### Finding the pressure that gives GeO2 (rutile) a chosen static permittivity

The aim is to find the pressure at which GeO2 (rutile) has a static permittivity of 12.8, within 0.1. Method: PBEsol in Quantum ESPRESSO. The available settings are 0, 3, 6, 9 and 12 GPa, and no others can be run.

A run at 3 GPa yields 13.5. The result is too high, and a single run cannot tell which way to move. At 6 GPa it is 13.1. By a straight line through the last two points, the target lies at about 8.2 GPa. 9 GPa is the nearest setting and gives 12.8. Close enough to the target. Search finished after three runs.

The table below lists all runs in the order they were made.

| pressure (GPa) | static relative permittivity |
|---|---|
| 3 | 13.5 |
| 6 | 13.1 |
| 9 | 12.8 |